The aim was to identify which of 10 films with (0001) faces had a work function of 4.54 eV within 0.05 eV. Candidates were calculated one after the other with PBEsol in VASP 6.6.1.

Prior calculations supplied the mean nearest-neighbour distance for the candidates, which is tabulated as follows.

| candidate | crystal structure | film | mean nearest-neighbour distance (Å) |
|---|---|---|---|
| In3Ag2(0001) | P-3m1 | 17.5 Å | 2.836 |
| GaCu6Sn(0001) | – | 8 Å, Ga at the surface | 2.575 |
| Ag(0001) | R-3m | 14.0 Å | 2.852 |
| Ga2InPt2(0001) | – | 10 Å, In at the surface | 2.577 |
| Ni(0001) | – | 12 Å, Ni at the surface | 2.435 |
| NiRh2Si2(0001) | – | 10 Å, Ni at the surface | 2.347 |
| CoNi2(0001) | CdI2 type | 12.0 Å | 2.426 |
| MoSi2(0001) | P6_222 | 8.8 Å | 2.490 |
| Mg3Sn(0001) | P6_3/mmc | 5.2 Å | 3.118 |
| InC(0001) | P6_3/mmc | 5.0 Å | 2.217 |

Candidates were chosen according to earlier findings for films with (0001) faces, in which a larger mean nearest-neighbour distance mostly accompanied a smaller work function.

The calculation for NiRh2Si2(0001), the first candidate, yielded 4.61 eV. The result exceeded the target, so a candidate with a larger mean nearest-neighbour distance was calculated next. For Ni(0001), with 2.435 Å, the result was 5.23 eV. The result for Ni(0001) moved away from the target, contrary to the rule of thumb, so the mean nearest-neighbour distance did not determine the outcome alone. The search continued. As the result was too high, Ag(0001) followed, with a larger mean nearest-neighbour distance of 2.852 Å. It gave 4.55 eV. The result met the target of 4.54 eV within the tolerance, and this crystal was taken as the one sought.